### Finding a target density among crystals that contain phosphorus

The task is to find which of 17 crystals that contain phosphorus has a density of 5.7 g/cm³, within 0.1 g/cm³. We calculate the density one candidate at a time with r2SCAN in VASP 6.6.1.

Each candidate's mean atomic mass is already known and appears below.

```
candidate           mean atomic mass (u)
Al3In3P2N4 (P3m1)                  45.28
Ga2SbP (P4/mmm)                    73.05
K2Mg2SbP (P4mm)                    46.59
AlTlSbP (P3m1)                     96.02
Cd2AsP3 (C2)                       65.44
CdRuP2 (R3m)                       68.86
RbCdP (P4/nmm)                     76.28
SrGa2P2 (P6_3/mmc)                 57.80
Y3AlP4 (Pm-3m)                     52.20
CaLiP (P-62m)                      26.00
Ga2InSbP2 (P3m1)                   73.00
Ca2ZnP2 (I4/mmm)                   41.50
In4AsP3 (Pm)                       78.39
KCuP (P6_3/mmc)                    44.54
Ag6AsPTe8 (Pm)                    110.87
Al4BiP3 (Amm2)                     51.23
Ca3Ag3SbP2 (P-6)                   69.73
```

The choice draws on earlier results for crystals that contain phosphorus: where the mean atomic mass is higher, the density is mostly higher as well. The first candidate is Y3AlP4, with a density of 4.0 g/cm³. Too low. The next choice is In4AsP3, with a higher mean atomic mass of 78.39 u, and it returns 4.9 g/cm³. Fitting a straight line to the last two points gives a mean atomic mass of roughly 101.67 u. Of the remaining crystals, AlTlSbP comes closest at 96.02 u. It yields 5.7 g/cm³. That value meets the target, which identifies this crystal and ends the search.